Which of 10 crystals of four elements has a formation energy of −1.79 eV/atom, within 0.07 eV/atom? Runs with PBE in VASP 6.6.1 test one candidate at a time. Known mean atomic mass of the candidates:

```
candidate     structure  mean atomic mass (u)
Al3Ga3Sb4As2         Pc                 77.25
HfSiN2O            P2_1                 50.12
MnFe3CoNi3        P-4m2                 57.19
Fe2WMoO8             P2                 43.29
Fe2Co3Ni2Pd        Pmm2                 64.04
HoCr2Fe4As6        Cmcm                 72.45
ZnCo4NiS8         F-43m                 44.02
MgZn4Se4S           R3m                 63.38
Ga3InSb2N2          R3m                 74.44
HfNbRu2O8          C2/m                 50.13
```

For crystals of four elements, earlier results link mean atomic mass and formation energy. A higher mean atomic mass mostly comes with a higher formation energy. The choice below follows this.

First candidate: MnFe3CoNi3. Its formation energy comes out at 0.04 eV/atom. Above the target. Next candidate: Fe2WMoO8, with a lower mean atomic mass of 43.29 u. Result: −1.73 eV/atom. This is the crystal we were looking for. No further candidate is needed.